# Search for a target shear modulus among crystals that contain molybdenum

We sought the crystal among 9 crystals that contain molybdenum whose shear modulus is 200.12 GPa, within 5.00 GPa. The shear modulus was calculated for one candidate at a time with PBEsol in the unnamed plane-wave code. The formation energy of each candidate is known from earlier calculations and is listed below.

| candidate | structure | formation energy (eV/atom) |
|---|---|---|
| Nb2Mo | I4/mmm | -0.0990 |
| NbMo | CsCl type | -0.1293 |
| TaMoN2 | P-6m2 | -0.8706 |
| ZrMo3CN3 | P3m1 | -0.6973 |
| NbMoN2 | P-31m | -0.9060 |
| NbMoN2 | P-6m2 | -0.8929 |
| Nb5MoN6 | P-31m | -1.0971 |
| VMoN2 | P-6m2 | -0.9646 |
| WMo | CsCl type | -0.0140 |

Among crystals that contain molybdenum, a higher formation energy mostly goes with a lower shear modulus, according to earlier results. We use this to guide the search.

1. NbMo was calculated first and gave a shear modulus of 87.97 GPa.
2. The last result fell short of the target. We therefore moved to a lower formation energy and calculated NbMoN2 (P-6m2) (-0.8929 eV/atom), obtaining 201.01 GPa.

It is therefore the crystal that was looked for. The search required two runs.